Using r2SCAN in VASP, we calculate the band gap of BN (zinc blende) at several settings of the thickness of a film with (110) faces, looking for the one that gives 3.046 eV within 0.010 eV. Runs are available at 3.8, 7.6, 11.5 and 15.3 Å and at no other settings.

Starting at 3.8 Å, the calculation returns 1.065 eV.

The value from the first run, made at the end of the range, is too low. The remaining settings all lie on one side, so 7.6 Å comes next. It yields 3.047 eV.

This lies within the tolerance, so we are done.